Exercise: which of 11 crystals of space group P-6m2 has a Young's modulus of 609.2 GPa, within 10.0 GPa? The Young's modulus is calculated with r2SCAN in the unnamed plane-wave code, one candidate at a time.

We already know the volume per atom of every candidate from earlier calculations. The values are as follows.

| candidate | volume per atom (Å³) |
|---|---|
| Ta4NbN5 | 10.79 |
| ZrVC2 | 13.01 |
| ScAlIn2O6 | 11.86 |
| Nb2AsP | 16.79 |
| Cu3Pd3Sn2 | 15.16 |
| TiNbN2 | 10.29 |
| TaNb2C3 | 11.57 |
| SrCdSi | 27.07 |
| Hf3MoN4 | 11.19 |
| Zr3MoN4 | 11.49 |
| ThLuAl6 | 20.01 |

To choose, we look at earlier results for crystals of space group P-6m2. There, a lower Young's modulus mostly goes with a larger volume per atom. The search begins with ThLuAl6, which gives 124.6 GPa. We are too low. A crystal with a smaller volume per atom should help. Ta4NbN5 has 10.79 Å³ and gives 616.0 GPa. This crystal meets the target of 609.2 GPa. We stop after two runs.